### Finding the pressure that gives HfTiPb2O6 (P4/mmm) a chosen density

For HfTiPb2O6 (P4/mmm), a density of 9.631 g/cm³ is targeted, with a tolerance of 0.010 g/cm³. The pressure is varied, and each setting is calculated with PBEsol in VASP. The search is restricted to 0, 1.5, 3, 4.5 and 6 GPa, since runs are possible at these settings alone.

The first run, at 0 GPa, gives 9.410 g/cm³.

It is known that pressure raises the density. With the current value too low, this fixes the side on which the next setting lies. The run at 3 GPa gave 9.560 g/cm³.

A linear estimate puts the target at roughly 4.4 GPa. The nearest setting, 4.5 GPa, gives 9.632 g/cm³.

This value is within the tolerance. The search ends after three runs.